### Finding the biaxial strain in the (111) plane that gives Li2Se (antifluorite) the wanted isotopically pure lattice thermal conductivity at 300 K

Using PBEsol in VASP, we search for the biaxial strain in the (111) plane that gives Li2Se (antifluorite) an isotopically pure lattice thermal conductivity at 300 K of 13.44 W/(m K), within 0.30 W/(m K). Calculations were possible only at -2, -1, 0, +1 and +2 %.

The search begins at 0 %, with a result of 11.87 W/(m K). The value is below the target. With only one run we cannot tell which direction helps, so we try +1 % as well, which gives 10.36 W/(m K). Going by a straight line through the last two runs, the target lies at about -1.0 %. So the next run is at -1 %, the nearest possible setting, which gives 13.33 W/(m K). With this result inside the tolerance, we can stop the search.